I am looking for a crystal among 9 crystals that contain carbon whose elastic constant C33 is 69.2 GPa, within 10.0 GPa. Each candidate is calculated in turn with SevenNet-l3i5+D3(BJ) in SevenNet 0.13.0. The volume per atom of each candidate is known from earlier calculations and is listed below.

```
candidate,structure,volume per atom (Å³)
HfSi5C6,P3m1,11.1
Na2Sr2CS,P-6,21.1
TeCO,R3m,26.5
KCdCClO3,P-6m2,16.6
HfSiC2,R3m,13.1
Si4SnC5,R3m,11.4
HfSiC2,P3m1,13.3
In2CS,R3m,20.7
Sr2SiCO6,R32,15.4
```

The choice is guided by earlier results for crystals that contain carbon. In these, crystals with a larger volume per atom mostly have a lower elastic constant C33.

In2CS is calculated first and gives 140.7 GPa.

Above target. The next choice is Na2Sr2CS, with a larger volume per atom of 21.1 Å³, giving 68.7 GPa.

That matches the target of 69.2 GPa, and the search stops after two runs.